The task is to determine the biaxial strain in the (100) plane that brings the volume per atom of KLaHfTiO6 (Pmm2) to 12.916 Å³ within 0.040 Å³. All runs use PBEsol in VASP 6.6.1. Runs are available only at the following settings: -1.2, 0, +1.2 and +2.4 %.

Run 1 at -1.2 %: 12.592 Å³. Value so far: too low. Known behaviour: stretching a crystal usually gives it more volume. Next setting: 0 %, result 12.811 Å³. Continuing in the same direction, the run at +2.4 % gives 13.258 Å³. Between 0 % and +2.4 % the result crosses the target. The run at +1.2 % gives 13.033 Å³. The results for the adjacent settings 0 % and +1.2 % enclose 12.916 Å³, yet each lies outside the tolerance. The closest result belongs to 0 % and amounts to 12.811 Å³. Joining the two results by a straight line gives an estimate of about +0.6 % for the target.